### Finding the pressure at which MgCu2SnS4 (P-3m1) reaches a target lattice parameter c

At which pressure does the lattice parameter c of MgCu2SnS4 (P-3m1) reach 14.019 Å, within 0.001 Å? We answer this with PBE calculations in the unnamed code. In this exercise, calculations are limited to 0, 2, 4 and 6 GPa.

The calculation at 0 GPa comes out at 14.002 Å.
With 2 GPa, the next run gives 14.019 Å. This is the only direction left, because the first run used the last setting at one end of the range and its value was too low.
That meets the target of 14.019 Å within the tolerance, and the search ends.